The aim is to find the biaxial strain in the (001) plane at which the density of Ba2ZrPbO6 (P4/mmm) reaches 7.35 g/cm³, within 0.02 g/cm³, using PBEsol calculations in VASP 6.6.1. The available settings are -1.2, 0, +1.2 and +2.4 %, and runs at settings in between are not possible.

The search begins at −1.2 %, which gives 7.49 g/cm³. The value so far is too high. Because stretching a crystal usually lowers its density, the next run uses +1.2 %, which gives 7.23 g/cm³. From the last two runs, a straight line puts the target at about +0.1 %. Closest to that is 0 %, with a result of 7.36 g/cm³. Being within the tolerance, this result concludes the search.